Screening of crystals that contain carbon for a target maximum zone-centre phonon frequency without LO shift

Among 10 crystals that contain carbon, a crystal with a maximum zone-centre phonon frequency without LO shift of 1005 cm⁻¹ (tolerance 20 cm⁻¹) was sought. Each candidate was calculated in turn with PBEsol in GPAW 26.7.0.

The table below records the mean nearest-neighbour distance of each candidate, as obtained in earlier calculations.

```json
[
  {"candidate": "LaLuCO", "structure": "R3m", "mean nearest-neighbour distance (Å)": 2.449},
  {"candidate": "MoSiC2", "structure": "R3m", "mean nearest-neighbour distance (Å)": 1.925},
  {"candidate": "ScNbC2", "structure": "R-3m", "mean nearest-neighbour distance (Å)": 2.233},
  {"candidate": "VAlC2", "structure": "R3m", "mean nearest-neighbour distance (Å)": 1.892},
  {"candidate": "GeC", "structure": "R-3m", "mean nearest-neighbour distance (Å)": 1.779},
  {"candidate": "Rb4PdPtC4", "structure": "P-3m1", "mean nearest-neighbour distance (Å)": 2.152},
  {"candidate": "SiC2", "structure": "P3m1", "mean nearest-neighbour distance (Å)": 1.718},
  {"candidate": "TaC", "structure": "WC type", "mean nearest-neighbour distance (Å)": 2.258},
  {"candidate": "GeC", "structure": "Pnnm", "mean nearest-neighbour distance (Å)": 1.771},
  {"candidate": "Al2TeC", "structure": "R3m", "mean nearest-neighbour distance (Å)": 2.144}
]
```

Previous results for crystals that contain carbon had shown that a larger mean nearest-neighbour distance was mostly accompanied by a lower maximum zone-centre phonon frequency without LO shift, and the next pick was based on this.

The initial candidate, SiC2, yielded a maximum zone-centre phonon frequency without LO shift of 1118 cm⁻¹. The value was above the target. GeC (R-3m) followed, with a larger mean nearest-neighbour distance of 1.779 Å, and yielded 960 cm⁻¹. A linear estimate from the last two results placed the target near a mean nearest-neighbour distance of 1.762 Å. The closest remaining candidate, GeC (Pnnm) at 1.771 Å, returned 994 cm⁻¹. With 994 cm⁻¹, GeC (Pnnm) was within tolerance, and the search ended after three runs.